The question is which of 11 crystals of three elements has a Debye temperature of 139.25 K, within 5.00 K. The Debye temperature is calculated for one candidate at a time with PET-MAD-S 1.6+D3(BJ) in UPET.

For all candidates, the mean atomic mass is available beforehand, as listed below.

```json
[
  {"candidate": "Ga2CdS4 (spinel)", "mean atomic mass (u)": 54.30},
  {"candidate": "AlGaSe3 (Cm)", "mean atomic mass (u)": 66.72},
  {"candidate": "InAlSb2 (P-4m2)", "mean atomic mass (u)": 96.33},
  {"candidate": "PdPtTe4 (P2_1/c)", "mean atomic mass (u)": 135.32},
  {"candidate": "Al2InBi3 (I-4m2)", "mean atomic mass (u)": 132.62},
  {"candidate": "Ga2HgS4 (Ama2)", "mean atomic mass (u)": 66.90},
  {"candidate": "Al5GaN6 (P31m)", "mean atomic mass (u)": 24.06},
  {"candidate": "Mg5Te4S (I-4m2)", "mean atomic mass (u)": 66.40},
  {"candidate": "ZnCd2Te3 (Cmc2_1)", "mean atomic mass (u)": 112.17},
  {"candidate": "Cd6SeS5 (P3m1)", "mean atomic mass (u)": 76.14},
  {"candidate": "GaInSb2 (P3m1)", "mean atomic mass (u)": 107.02}
]
```

The choice of the next candidate is guided by earlier results for crystals of three elements, in which a higher mean atomic mass is mostly accompanied by a lower Debye temperature.

The search starts with ZnCd2Te3, for which the calculation gives 170.16 K.

To bring the result down, a candidate with a higher mean atomic mass is needed. The next calculation is for Al2InBi3, with a mean atomic mass of 132.62 u, and gives 190.14 K.

Contrary to the rule of thumb, the calculation for Al2InBi3 moved the result away from the target. The mean atomic mass is thus not all that matters, and further candidates are examined. As the value is too high, a candidate with a higher mean atomic mass is selected, namely PdPtTe4, with 135.32 u. Its result is 137.47 K.

This satisfies the tolerance, so the crystal is the one sought. The search required three runs in total.